The question is which of 13 crystals that contain silver has a minimum optical phonon frequency of 61.53 cm⁻¹, within 3.00 cm⁻¹. The minimum optical phonon frequency is calculated with PET-OMat-S in UPET, one candidate at a time.

The table below lists the bulk modulus of each candidate. These values come from earlier calculations.

```
candidate     structure  bulk modulus (GPa)
VNiAg              Imm2               147.0
Mg6AgSb            Amm2                36.4
Ag2Au3Pd4Sn3      P-3m1               106.1
Na2AgN           P4/mmm                31.5
In2Ni3Ag3            Pm               109.3
CuAg3Au2Sn2        Amm2                83.2
AgPtSn2           P-3m1                67.3
Al4Ni2AgRu       P4/mmm               150.4
In2Ag3Bi2          C2/m                50.5
Al3Co2Ag           P2/m               131.9
Ag2PdSn            Pmmn                93.3
Co2NiAg            P4mm               148.3
CuAg2Sn            Pmm2                81.0
```

For crystals that contain silver, earlier data link bulk modulus and minimum optical phonon frequency. A higher bulk modulus mostly comes with a higher minimum optical phonon frequency. The search follows this link.

Candidate one is VNiAg. Its calculated minimum optical phonon frequency is 145.66 cm⁻¹. The last result is too high. A lower bulk modulus should help, so In2Ag3Bi2 (50.5 GPa) is calculated. It gives 24.06 cm⁻¹. By a straight line through the last two results, the target lies near a bulk modulus of 80.2 GPa. The next candidate is CuAg2Sn, with 81.0 GPa. It gives 47.92 cm⁻¹. The linear estimate for the bulk modulus is about 98.4 GPa. Of the remaining crystals, Ag2PdSn is closest, at 93.3 GPa. The value is 39.74 cm⁻¹. The result for Ag2PdSn moved away from the target, against the rule of thumb. So the bulk modulus is not all that counts. The search goes on. Since the result is too low, a candidate with a higher bulk modulus was selected, namely In2Ni3Ag3 (109.3 GPa), which gives 63.24 cm⁻¹. The result is within the tolerance of the target. This crystal is the answer, found after five runs.